The aim is to find the pressure that brings the volume per atom of Sr2Hf2TeO5 (I422) to 15.78 Å³ within 0.04 Å³. We calculate this with PET-MAD-S 1.6 in UPET 0.3.1. We compute this quantity only at 0, 2, 4 and 6 GPa.

Starting at 0 GPa, we obtain a value of 16.55 Å³.

So far the value is too high. The known trend that pressure lowers the volume per atom points toward 2 GPa, and the run there produces 16.27 Å³.

Drawing a straight line through the two latest results places the target at about 5.5 GPa. At the nearest setting, 6 GPa, we find 15.79 Å³.

The result meets the tolerance, and no further runs are needed.